At which number of layers does the ionisation energy of MoS2 (P6_3/mmc) reach 6.16 eV, within 0.03 eV? Calculations with rev-vdW-DF2 in Quantum ESPRESSO answer this. The geometry of each crystal was taken from a previous relaxation with PBE+D3(BJ). Runs are possible at 1, 2, 3 and 5 layers and at no other setting.

A first run is made at 2 layers, and it gives 5.63 eV. Too low so far. To learn which way the value moves, we make a second run at 5 layers, which gives 5.44 eV. The direction was wrong, so we go to the other side and run at 1 layer. The result is 6.14 eV. This meets the target of 6.16 eV within the tolerance, and the search ends.